### The strain along [100] under uniaxial stress at which Si5GeC4 (Imm2) reaches a chosen uniaxial stress

For Si5GeC4 (Imm2), the uniaxial stress is to be brought to 1.8 GPa, within 0.2 GPa, by choosing the strain along [100] under uniaxial stress. Calculations with PBEsol in VASP at different settings settle the question. Here the available settings are -2, -1, +1 and +2 %, and results exist for no others.

We begin at +2 % and obtain 2.1 GPa. The result up to now is too high. It is known that more stretching needs more tensile stress, so the setting should be changed in that sense, and we therefore try +1 %, obtaining 1.3 GPa. Since no further setting lies between +1 % and +2 %, and neither of their results is within the tolerance of the target, no setting satisfies the condition. The closest is +2 %, which gives 2.1 GPa. Linear interpolation between the two results suggests that 1.8 GPa would be met at about +1.6 %.